The ionisation energy as a criterion for choosing among films that contain cadmium

The task is to find a crystal with an ionisation energy of 5.5 eV, within 0.1 eV, among 13 films that contain cadmium. Each candidate is calculated separately with PBE+D3 in CP2K 2026.2. The structures used here come from an earlier relaxation with PBEsol.

Earlier calculations give the band gap of every candidate. These values are collected in the following table.

```
candidate           crystal structure                   film  band gap (eV)
CdSnO3(0001)                      R-3                  5.0 Å           2.10
CdAs(010)                        Pbca                  3.9 Å           0.92
Cd2SnO4(010)                     Pbam                  5.0 Å           0.93
AlInCdO4(11-20)                   R3m                  5.0 Å           1.01
CdSO4(100)                     Pmn2_1                  6.5 Å           3.12
Cd2TeSe(11-20)                    R3m                  4.5 Å           2.05
Cd2As2O7(110)                    C2/m                 16.4 Å           1.86
Cd2Ge2As3P(110)                     –  8 Å, P at the surface           0.70
Zn3Cd2Te2S3(11-20)                R3m                  4.1 Å           2.55
Cd2Ge2As3N(110)                     –  8 Å, N at the surface           0.56
CdHgTeSe(11-20)                   R3m                  6.7 Å           1.14
Zn2Cd2TeSe3(010)                   Cm                 10.5 Å           1.48
CdO(11-20)                   wurtzite                  5.5 Å           0.92
```

Earlier results for films that contain cadmium show that those with a larger band gap mostly have a higher ionisation energy. This trend guides the choice of the next candidate.

The search starts with Zn3Cd2Te2S3(11-20). The result is 5.8 eV.

Too high a result points to a crystal with a smaller band gap. The choice is CdSnO3(0001), with 2.10 eV. It yields 6.3 eV.

Against the rule of thumb, CdSnO3(0001) lies further from the target than before. The band gap is therefore not the only influence. The search goes on. Since the value is too high, the next candidate should have a smaller band gap. For Zn2Cd2TeSe3(010) (1.48 eV), the result is 5.5 eV.

With this result the target is met within the tolerance. This crystal is the answer, and the search took three runs.